This search looks for the strain along [100] under uniaxial stress that gives CaSO4 (Cmcm) a volume per atom of 12.272 Å³. The tolerance is 0.010 Å³. Each run uses LDA in CP2K 2026.2. Settings are fixed in advance. They are -1.6, -0.8, 0, +0.8 and +1.6 %, and runs are possible at these only.

First run: at -0.8 %, the value is 12.120 Å³. The value so far is too low. It is known that stretching a crystal usually gives it more volume. The next setting is therefore 0 %. It gives 12.197 Å³. The last two runs suggest, on a straight line, a setting of about +0.78 %. The nearest available one is +0.8 %. At +0.8 %, the value is 12.266 Å³. The result meets the target of 12.272 Å³ within the tolerance. The search stops after three runs.